Share of Au replaced by Sn required for a given volume per atom in In5Ag4Au3 (Cm)

At what share of Au replaced by Sn does the volume per atom of In5Ag4Au3 (Cm) come to 22.429 Å³, within 0.100 Å³? Calculations with r2SCAN in VASP 6.6.1 answer this. The runs are restricted to 0, 33.3, 66.7 and 100 %.

Run one, at 33.3 %, gives 21.422 Å³. The value is too low, and one run does not show which way to go, so 66.7 % is tried next: 22.399 Å³. As this lies within the tolerance, no further runs are needed. The search took two runs.